**Target shortest interatomic distance of CdS (wurtzite): scan in pressure**

At which pressure does CdS (wurtzite) reach a shortest interatomic distance of 2.32 Å, within 0.01 Å? This is determined by calculations with PBEsol in the unnamed plane-wave code. No runs are provided outside the set -2, -1, 0, 0.9, 2.1, 4.5, 9, 15, 22.5 and 30 GPa.

A first calculation at 2.1 GPa gives 2.49 Å. Value so far: too high. Physically, pressure usually brings the atoms closer together. The search therefore moves to 30 GPa, with the result 2.26 Å. A straight line through the last two runs reaches the target at about 22.72 GPa. The nearest available setting is 22.5 GPa, which gives 2.32 Å. That lies within the tolerance, so no further runs are made.